## Pressure as a control on the volume per atom of Ba2Au3Sb3O8 (R32)

The task is to find the pressure at which the volume per atom of Ba2Au3Sb3O8 (R32) reaches 15.629 Å³, within 0.050 Å³, using PW91 calculations in SIESTA 5.4.2. Runs are possible at 0, 2.5, 5 and 7.5 GPa only, so the answer has to be one of these settings.

The search begins at 5 GPa, with a result of 15.948 Å³. With the value too high, the choice of the next setting follows from the fact that pressure lowers the volume per atom. It is 7.5 GPa, with a result of 15.660 Å³. This is within the tolerance, and the search ends after two runs.